Exercise: setting the melting point of HfRh3 (Cu3Au type) by changing the pressure

We want to know at which pressure the melting point of HfRh3 (Cu3Au type) comes to 2537 K, allowing 30 K either way. PBEsol calculations in VASP will tell us. Melting points come from a machine-learned potential, with a correction to PBEsol. Keep in mind that runs exist for 0, 5, 10, 15 and 20 GPa only.

Starting at 0 GPa, we obtain 2294 K. Our first run sat at the end of the range of settings, and its value came out too low. Only settings on one side remain, so we try 5 GPa next, which gives 2524 K. This is within the tolerance, so the search ends here.